**Finding the share of Ir replaced by Pt at which Al3Ir (P6_3/mmc) reaches a target lattice parameter a**

The aim is to find the share of Ir replaced by Pt at which Al3Ir (P6_3/mmc) has a lattice parameter a of 4.268 Å, to within 0.001 Å. The runs use HSE06 in the unnamed plane-wave code. Calculations can be done at 0, 5.56, 12.5 and 25 % and at no other setting.

The first run, at 25 %, gives 4.280 Å. Too high on the first run, at the edge of the range. Only one direction is left to search. With 12.5 %, the result is 4.273 Å.

Drawing a straight line through the last two results gives roughly 3.6 %. The nearest setting we can use is 5.56 %, and it gives 4.268 Å. Good enough. The search is finished.

The table below lists every run so far, earliest first.

```
share replaced (%),a (Å)
25,4.280
12.5,4.273
5.56,4.268
```